## A crystal with a set band gap, sought among crystals of space group P3m1 that contain phosphorus

The 8 candidates are crystals of space group P3m1 that contain phosphorus, and the aim is a band gap of 1.273 eV within 0.090 eV. Calculations use PBE0 in PySCF, one candidate per run. A separate PBE relaxation preceded these calculations.

For guidance, the already known mean atomic mass of every candidate is tabulated below.

| candidate | mean atomic mass (u) |
|---|---|
| GaInAsP | 72.6 |
| ScInPN | 51.2 |
| CdGePN | 57.5 |
| Al3SbAsP | 51.4 |
| In3SbAsP | 95.4 |
| YGaP2 | 55.1 |
| Ga3SbAsP | 72.8 |
| GaAlP2 | 39.7 |

Earlier results for crystals of space group P3m1 that contain phosphorus show that those with a higher mean atomic mass mostly have a smaller band gap. This was used to guide the choice. A first calculation, for Ga3SbAsP, gives 0.000 eV. The result is too low, so a crystal with a lower mean atomic mass is taken next: Al3SbAsP, with 51.4 u. It gives 1.889 eV. A straight line through the last two points meets the target at a mean atomic mass of about 58.4 u. CdGePN is taken as nearest, at 57.5 u, and gives 1.788 eV. Too high. Next comes GaInAsP, whose mean atomic mass is higher (72.6 u). Result: 1.218 eV. This crystal meets the target. The search was completed in four runs.